## Screening films with (11-20) faces by density of states near the Fermi level

Which of 10 films with (11-20) faces has a density of states near the Fermi level of 1.466 states/eV per atom, to within 0.050 states/eV per atom? The density of states near the Fermi level is calculated with PW91 in SIESTA, one candidate at a time. The table lists the mean nearest-neighbour distance for each candidate, taken from earlier calculations.

```
candidate        crystal structure                     film  mean nearest-neighbour distance (Å)
Lu2YMg3(11-20)                   –   10 Å, Y at the surface                               3.2263
CoCu(11-20)                WC type                    3.7 Å                               2.3498
Lu2Mg3Sc(11-20)                  –  10 Å, Sc at the surface                               3.1795
Ti(11-20)                   P6/mmm                   11.3 Å                               2.6731
Zr2CN(11-20)                  R-3m                    8.2 Å                               2.2235
IrRu(11-20)                   R-3m                    8.1 Å                               2.5989
SiGe2Pb3(11-20)               P3m1                    6.8 Å                               2.7312
LuMg(11-20)                      –  10 Å, Lu at the surface                               3.2248
Ti4PdSi(11-20)               P-6m2                    4.5 Å                               2.6120
NiAs(11-20)                      –   7 Å, Ni at the surface                               2.3583
```

Earlier results for films with (11-20) faces show that those with a larger mean nearest-neighbour distance mostly have a higher density of states near the Fermi level. This guides the choice here, though the rule is drawn from films with (11-20) faces only.

The search starts with NiAs(11-20), whose density of states near the Fermi level comes out at 0.642 states/eV per atom. Since the value is too low, SiGe2Pb3(11-20) is chosen for its larger mean nearest-neighbour distance of 2.7312 Å. Its result is 0.402 states/eV per atom. The result for SiGe2Pb3(11-20) moved away from the target, against the rule of thumb. So mean nearest-neighbour distance is not all that counts. The search continues. Since the value is too low, Lu2YMg3(11-20) is chosen for its larger mean nearest-neighbour distance of 3.2263 Å. Its result is 1.451 states/eV per atom. Lu2YMg3(11-20) meets the target with 1.451 states/eV per atom, after three runs.